I want the minimum direct gap of InP (zinc blende) to come to 1.31 eV, within 0.02 eV, and I search for the pressure that achieves this with r2SCAN calculations in GPAW 26.7.0. Runs are available at 0, 2, 4 and 6 GPa and at no other setting.

I start at 0 GPa and get 1.02 eV. My first run already used a setting at one end of the range, and its value came out too low. That leaves only settings on one side, so I try 4 GPa next. It gives 1.32 eV. That meets the target: at 4 GPa, the result is 1.32 eV, after two runs in total.